### Selecting among films that contain mercury a crystal with a chosen ionisation energy

This section shows how to search a set of 10 films that contain mercury for an ionisation energy of 5.636 eV, within 0.030 eV. The ionisation energy of each candidate is calculated in turn with r2SCAN in the unnamed code. Earlier calculations have already given the band gap of every candidate. These values are collected in the following table.

```
candidate	crystal structure	film	band gap (eV)
HgCdSe2(100)	Pmn2_1	11.0 Å	1.3
Cd3Hg2SeS4(100)	I-4m2	4.2 Å	1.8
HgP4(010)	P2_1/c	13.0 Å	0.7
CdHg2Te2Se(11-20)	P3m1	6.9 Å	1.3
ZnHgS2(10-10)	P6_3mc	3.4 Å	1.7
Ag2HgSiTe4(100)	I-42m	15.7 Å	0.8
Ga10Hg5Se6S4(010)	–	9 Å, S at the surface	1.2
GaHgSbTe(11-20)	R3m	11.1 Å	0.9
Hg3TeS2(11-20)	P3m1	6.6 Å	1.1
CdHgS2(100)	Pna2_1	7.2 Å	1.5
```

Within films that contain mercury, earlier results show that the ionisation energy is mostly higher when the band gap is larger. This observation guides the choice that follows.

To begin with, we calculate Ag2HgSiTe4(100) and find an ionisation energy of 5.602 eV. Since the value is too low, the next candidate should have a larger band gap. We take GaHgSbTe(11-20) (0.9 eV) and find 4.965 eV. The result for GaHgSbTe(11-20) has moved away from the target, contrary to the rule of thumb. This shows that the band gap is not the only factor that matters. Since the value is too low, the next candidate should have a larger band gap. We take ZnHgS2(10-10) (1.7 eV) and find 5.643 eV. This crystal therefore meets the target of 5.636 eV, and the search is complete. It took three runs.